I want the biaxial strain in the (001) plane that brings the mean nearest-neighbour distance of FeSiGe (Cmmm) to 2.433 Å, within 0.002 Å, and I find it through PET-OMat-S calculations in UPET 0.3.1. Runs are possible at -3, -2, -1 and 0 %, and at no settings outside this list.

My first run is at 0 % and gives 2.459 Å. At this point the result was too high. It is known that stretching a crystal usually moves its atoms apart, so the next run used -2 % and gave 2.432 Å. This result is close enough to the target of 2.433 Å, and I end the search after two runs.